**Matching a wanted density within a set of crystals of space group P-4m2**

This search looks among 11 crystals of space group P-4m2 for one with a density of 4.73 g/cm³, within 0.06 g/cm³. Candidates are calculated one by one with GFN1-xTB in tblite 0.8.0.

The following table lists the candidates with their mean atomic mass, known beforehand.

| candidate | mean atomic mass (u) |
|---|---|
| ZrTi3Se8 | 72 |
| In4As3P | 89 |
| Al2Ga2SbAs3 | 67 |
| Si5Ge6Sn | 58 |
| In6AsP5 | 77 |
| Si5Sn3 | 62 |
| TaSi3Ge4 | 69 |
| TaSi5Ge6 | 63 |
| Al3AsP2 | 36 |
| Ga4BiAs3 | 89 |
| SiGeSn6 | 102 |

For crystals of space group P-4m2, earlier results link the mean atomic mass and the density. A higher mean atomic mass mostly means a higher density. The choice of candidates follows this rule.

We start with Si5Ge6Sn, which gives 4.03 g/cm³. This is too low, so the next candidate has a higher mean atomic mass: ZrTi3Se8, with 72 u. It gives 5.22 g/cm³. A straight line through the last two points suggests a mean atomic mass of about 66 u. The candidate left that comes nearest is Al2Ga2SbAs3, with 67 u. It gives 4.70 g/cm³. This is the crystal we were looking for. No more candidates are needed.